Aim: the share of Si replaced by Ti that brings the mean nearest-neighbour distance of SiO2 (P3_221) to 1.78 Å, within 0.02 Å. Method: PBE in CP2K 2026.2. I can run the calculations only at the following settings: 0, 33.3, 66.7 and 100 %.

I begin with a run at 100 % and obtain 1.82 Å. Because the starting setting was already at the edge of the range and its result was too high, the search can only move in one direction. I take 66.7 % and obtain 1.72 Å. Between 66.7 % and 100 % there is no further setting to try, and the target of 1.78 Å falls between their results. Neither is within the tolerance. Closest: 100 %, giving 1.82 Å. Linear estimate for the target: about 87 %.